We have 13 crystals of two elements. We want one with a minimum direct gap of 3.8 eV, give or take 0.2 eV. Each candidate is calculated separately with HSE06 in VASP 6.6.1. The geometries were fixed in advance. They had been relaxed with LDA. We do know the mean atomic mass of every candidate. The table lists it:

| candidate | structure | mean atomic mass (u) |
|---|---|---|
| InP | wurtzite | 73 |
| Al4Ge | R-3m | 36 |
| SiO2 | P6_222 | 20 |
| GeTe | rock salt | 100 |
| SiGe9 | I-4m2 | 68 |
| ZrO2 | P4_2/nmc | 41 |
| SiGe | zinc blende | 50 |
| HfO2 | rutile | 70 |
| Ga2S3 | Imm2 | 47 |
| ZnS | R3m | 49 |
| SnO2 | P3_221 | 50 |
| AlN | wurtzite | 20 |
| TiO2 | P4_2/nmc | 27 |

Earlier results for crystals of two elements show a trend. Those with a higher mean atomic mass mostly have a smaller minimum direct gap. We use this to guide the choice.

First up is InP, which gives 1.7 eV. Too low. We move to SiGe, whose mean atomic mass is lower at 50 u. That gives 2.8 eV. Use the last two results for a linear estimate. It gives a mean atomic mass near 29 u. The best match left is TiO2, at 27 u, which gives 4.0 eV. This meets 3.8 eV within the tolerance. So the search has found its crystal.